For AlGaCu2S4 (I-4), we look for the biaxial strain in the (001) plane that brings the volume per atom to 19.24 Å³, allowing a tolerance of 0.02 Å³. Each run is a PBE calculation in GPAW. The settings open to us are limited to 0, +0.75, +1.5 and +2.25 %, so only these can be considered.

The first run, at 0 %, gives 19.17 Å³. The result is too low. Physics helps with the next choice here: stretching a crystal usually gives it more volume. Following this, we move to +0.75 %, which gives 19.29 Å³. The search ends without a matching setting. The settings 0 % and +0.75 % are neighbours, and the target of 19.24 Å³ lies between their results, but neither result falls within the tolerance. The closer of the two is +0.75 %, with 19.29 Å³. A straight line between the two results would reach the target at about +0.44 %.